To find the uniaxial strain along x at which the band gap of SnO2 (rutile) is 0.49 eV, within 0.01 eV, I ran a series of calculations with PBE in the unnamed code. The settings open to us are 0, +0.6, +1.2, +1.8, +2.4 and +3 %, and no other values can be run.

My starting point was 0 %, and the result there was 0.68 eV. Since the starting run sat at the extreme end of the range and its result was already too high, the search could only move the other way. I tried +0.6 % next and got 0.63 eV. A straight line through the last two runs reaches the target at about +2.28 %, and the nearest setting available is +2.4 %, which gave 0.50 eV. Since this lies within the tolerance, the search was complete after three runs.